**W4TeSe6S (Cm): choosing the biaxial strain in the (100) plane to obtain a given band gap**

We seek the biaxial strain in the (100) plane at which W4TeSe6S (Cm) attains a band gap of 1.06 eV, within 0.01 eV, using r2SCAN+D3(BJ) calculations in VASP 6.6.1. Calculations are, however, available only at -2.25, -1.5, -0.75 and 0 %, so the answer must be drawn from these settings alone.

At -2.25 %, the calculation yields 1.09 eV.

At the extreme setting tried first, the value came out too high. This leaves only the settings on one side of it, and of these -1.5 % is the next to be tried, yielding 1.06 eV. This falls within the tolerance, and the search concludes after two runs.